**Determination of the biaxial strain in the (001) plane that yields a prescribed mean nearest-neighbour distance in Ca3Ga8 (Immm)**

At which biaxial strain in the (001) plane does the mean nearest-neighbour distance of Ca3Ga8 (Immm) come to 2.678 Å, within 0.001 Å? This is determined below with PBEsol in the unnamed code. The settings considered here are restricted to -1, 0, +1 and +2 %.

The first run, at +2 %, yields 2.695 Å.

It is known that stretching a crystal usually moves its atoms apart. With the current value too high, the calculation was therefore repeated at 0 %, which yielded 2.678 Å.

The result is therefore sufficiently close to the target of 2.678 Å, and no further runs were needed.